Which of the crystals of three elements has the wanted volume per atom

The target was a volume per atom of 11.610 Å³, within 0.030 Å³. The candidates were 11 crystals of three elements. I calculated one at a time, with MEAM in LAMMPS. Here are the candidates with their known mean atomic masses:

<table>
<tr><th>candidate</th><th>structure</th><th>mean atomic mass (u)</th></tr>
<tr><td>MnFeNi6</td><td>Cmmm</td><td>58</td></tr>
<tr><td>TiAl3Ni2</td><td>P-3m1</td><td>41</td></tr>
<tr><td>MnFeNi2</td><td>I-4m2</td><td>57</td></tr>
<tr><td>FeCo4Ni3</td><td>P3m1</td><td>58</td></tr>
<tr><td>MnFe3Ni12</td><td>P4/mmm</td><td>58</td></tr>
<tr><td>MnCoNi6</td><td>P4/mmm</td><td>58</td></tr>
<tr><td>Mn2CoNi5</td><td>Pmmm</td><td>58</td></tr>
<tr><td>Mn2Fe3Co3</td><td>R-3m</td><td>57</td></tr>
<tr><td>FeCoNi6</td><td>Cmmm</td><td>58</td></tr>
<tr><td>Fe3Co2Ni</td><td>P-3m1</td><td>57</td></tr>
<tr><td>Al4CoNi3</td><td>Pmmm</td><td>43</td></tr>
</table>

The choice follows a trend seen for crystals of three elements: where the mean atomic mass is higher, the volume per atom is mostly smaller.

First up was MnFe3Ni12. The result was 11.243 Å³. That is too low, so I picked a crystal with a lower mean atomic mass: MnFeNi2, at 57 u. It gave 11.594 Å³. That matches 11.610 Å³ within the tolerance. This is the one. It took two runs.